For MoS2 (P6_3/mmc), where does the volume per atom hit 17.03 Å³, to within 0.02 Å³, as we vary the strain along [1-100] under uniaxial stress? We find out with LDA in CP2K 2026.2. We're limited here, because the only settings available for a run are -2, -1, 0, +1 and +2 %.

Beginning at 0 %, the result is 16.93 Å³.

What we have so far is too low. Physics helps here: stretching a crystal usually gives it more volume. Following that, the next setting is +1 %, and it gives 17.03 Å³. That result is within the tolerance, and the search ends.